From 15 crystals that contain oxygen, a crystal is to be identified whose elastic constant C11 is 438.65 GPa, within 10.00 GPa. The elastic constant C11 is obtained one candidate at a time from SevenNet-0 calculations in SevenNet. Earlier calculations provide the formation energy for every candidate, as shown below.

```
candidate           structure  formation energy (eV/atom)
RbKSn2O3                 R-3m                     -1.4721
CaLi2MgP2O8               P-3                     -2.6376
MgZn2CdO4                P3m1                     -1.6277
CaSc2CO2               I4/mmm                     -2.0707
CaGaAsO                P6_3mc                     -1.5681
BaLa2Cu2O6             I4/mmm                     -2.2655
GaAgO2                   R-3m                     -1.2640
BaSnCO                   P3m1                     -0.6024
TiSiO4                  F-43m                     -2.9597
Na2SeO                   P31m                     -0.9716
ZrO2                 fluorite                     -3.3101
NdCuO3       cubic perovskite                     -1.9246
CdSnO3                    R32                     -1.4337
Rb3K3Ag2O2              P-4m2                     -0.5822
TiCdSO2                P4/mmm                     -1.7171
```

Among crystals that contain oxygen, the elastic constant C11 has in earlier results mostly fallen as the formation energy rises, and the search is guided accordingly.

The first crystal calculated is Na2SeO, with a result of 28.33 GPa.

To raise the result, the search moves to a lower formation energy: TiSiO4, with -2.9597 eV/atom, gives 139.09 GPa.

The value is too low. Taking ZrO2 next, whose formation energy is -3.3101 eV/atom and thus lower, gives 445.28 GPa.

The result matches the target of 438.65 GPa within the tolerance, so this crystal is the one looked for, found after three runs.